Among 13 crystals of space group P3m1, a crystal with a Debye temperature of 306.97 K, within 9.00 K, was sought. Candidates were calculated one after another using PET-OMat-S in UPET 0.3.1.

The table below gives the known mean atomic mass of each candidate.

```json
[
  {"candidate": "Y4AlGa3N8", "mean atomic mass (u)": 44.0},
  {"candidate": "Zn2Cd4Se3S3", "mean atomic mass (u)": 76.1},
  {"candidate": "Al5GaSb3As3", "mean atomic mass (u)": 66.2},
  {"candidate": "FeCo2Ni", "mean atomic mass (u)": 58.1},
  {"candidate": "V4MoAs4C", "mean atomic mass (u)": 61.1},
  {"candidate": "CdHg4S5", "mean atomic mass (u)": 107.5},
  {"candidate": "VGaSiC", "mean atomic mass (u)": 40.2},
  {"candidate": "MgPb2Se2S", "mean atomic mass (u)": 104.8},
  {"candidate": "In6PN5", "mean atomic mass (u)": 65.8},
  {"candidate": "Al3CoAg", "mean atomic mass (u)": 49.5},
  {"candidate": "NbVN2", "mean atomic mass (u)": 43.0},
  {"candidate": "AlInAs2", "mean atomic mass (u)": 72.9},
  {"candidate": "ZrHf3Mn8", "mean atomic mass (u)": 88.8}
]
```

For crystals of space group P3m1, earlier results indicated that Debye temperature mostly fell as mean atomic mass rose, with a higher mean atomic mass giving a lower Debye temperature. Candidates were chosen accordingly.

FeCo2Ni was calculated first and gave 423.02 K.

Being too high, the value called for a crystal with a higher mean atomic mass. ZrHf3Mn8, at 88.8 u, was chosen and gave 271.69 K.

A straight line through the last two results put the target at a mean atomic mass of about 81.6 u. Of the remaining candidates, Zn2Cd4Se3S3 came nearest, with 76.1 u, and it gave 220.32 K.

Against the rule of thumb, the value for Zn2Cd4Se3S3 lay further from the target, so mean atomic mass was not all that counted. More candidates followed. To bring the value up toward the target, V4MoAs4C was taken next for its lower mean atomic mass of 61.1 u. The result was 509.71 K.

The last two results, joined by a straight line, suggested a mean atomic mass of about 71.6 u. The next run was therefore for AlInAs2, at 72.9 u, and gave 287.31 K.

A straight line through the last two results gave about 71.9 u for the mean atomic mass at the target. The candidate left closest to this was Al5GaSb3As3, at 66.2 u, and it gave 308.85 K.

The tolerance was met with this crystal, and the search ended.